# Choosing among crystals that contain platinum by Fermi velocity

Which of 15 crystals that contain platinum has a Fermi velocity of 9.80 ×10⁵ m/s, to within 0.30 ×10⁵ m/s? The Fermi velocity is calculated for one candidate at a time, with LAK in VASP 6.6.1. The crystal structures had been relaxed with r2SCAN before these calculations were carried out.

The table below lists the mean atomic mass of each candidate, which is already known.

```
candidate           mean atomic mass (u)
PtBi (NiAs type)                     202
CoNiPt2 (P3m1)                       127
PtGe (NiAs type)                     134
CoPtMo2 (P3m1)                       111
PtPb (NiAs type)                     201
LuTaZnPt (P4mm)                      154
PtSn (NiAs type)                     157
Hg2Pt (P4/mmm)                       199
TiPt (Pmma)                          121
TiAlPt2 (P4/mmm)                     116
NiPt2Rh (P3m1)                       138
PtRhMo2 (Pmm2)                       122
TiPt (R-3m)                          121
AuPt3 (Cmmm)                         196
Fe3Pt (Cu3Au type)                    91
```

Previous work on crystals that contain platinum shows that a higher mean atomic mass mostly comes with a higher Fermi velocity, which gives us a sensible order in which to try the candidates.

The first candidate is LuTaZnPt, whose Fermi velocity comes out at 4.12 ×10⁵ m/s. Since the value is too low, we try PtBi, whose mean atomic mass is higher at 202 u. The result is 9.74 ×10⁵ m/s. This is the crystal we were looking for, so the search stops here.